PBEsol calculations in VASP 6.6.1, one candidate at a time, are used to find which of 13 crystals that contain gallium has a mean nearest-neighbour distance of 2.0640 Å to within 0.0300 Å.

Candidates with their known mean atomic mass:

```
candidate           mean atomic mass (u)
AlGa3SbN3 (Pmm2)                    50.0
GaIn3SbP3 (Pmm2)                    78.6
AlGa2P3 (Cm)                        43.2
ZnGa2GeO6 (P4/mmm)                  37.3
AlGaAsP (R3m)                       50.7
NbGaPb2O6 (P4/mmm)                  67.3
GaInN2 (Pmn2_1)                     53.1
Al3Ga5C6 (Pm)                       35.8
Al5GaSb6 (Cm)                       77.9
GaB3P4 (Amm2)                       28.3
GaBP2 (Cm)                          35.6
Ga5InSb4As2 (Cm)                    91.7
Ga2InSb3 (Cmc2_1)                  103.3
```

The choice of candidates follows a trend seen earlier for crystals that contain gallium. Those with a higher mean atomic mass mostly have a larger mean nearest-neighbour distance.

1. The search starts at GaB3P4, which gives a mean nearest-neighbour distance of 2.0144 Å.
2. Too low, so a crystal with a higher mean atomic mass is next: GaBP2 (mean atomic mass 35.6 u). It gives 2.0639 Å.

The result is close enough to 2.0640 Å, and the search ends with this crystal.